## The electron affinity of films that contain gallium: a screening

This search goes through 12 films that contain gallium to find an electron affinity of 3.643 eV, within 0.030 eV. We calculate the electron affinity with PBEsol in GPAW for one crystal at a time. Earlier calculations provide the following values of the band gap for the candidates.

```
candidate	crystal structure	film	band gap (eV)
GaAuTeSe(11-20)	R3m	4.3 Å	1.64
KGaF4(100)	I-4m2	11.2 Å	4.90
GaCuSe2(110)	I-42d	9.9 Å	1.03
GaInS3(10-10)	R32	3.7 Å	1.86
Ga5Sb3As2(11-20)	R3m	8.4 Å	0.70
AlGaBSb3(11-20)	P3m1	4.1 Å	1.23
Al2GaIn2As5(010)	Cm	6.2 Å	0.32
Ga3As2P(100)	I-4m2	4.0 Å	1.58
GaAlAs2(11-20)	R3m	4.0 Å	1.67
AlGa2As3(11-20)	P3m1	10.0 Å	0.68
Ga3Sb2P(11-20)	P3m1	8.3 Å	0.77
AlGa2As2P(100)	I-4m2	4.0 Å	1.72
```

Earlier results for films that contain gallium guide the search. In these crystals, the electron affinity is mostly smaller when the band gap is larger.

1. The search starts with AlGaBSb3(11-20), whose electron affinity comes out as 3.880 eV.
2. A larger band gap should bring the value down, so we try GaInS3(10-10) (1.86 eV) and find 4.429 eV.
3. Against the rule of thumb, GaInS3(10-10) takes us further from the target. The band gap does not decide the outcome alone. A larger band gap should bring the value down, so we try KGaF4(100) (4.90 eV) and find 3.640 eV.

So the search ends here, with the crystal it looks for.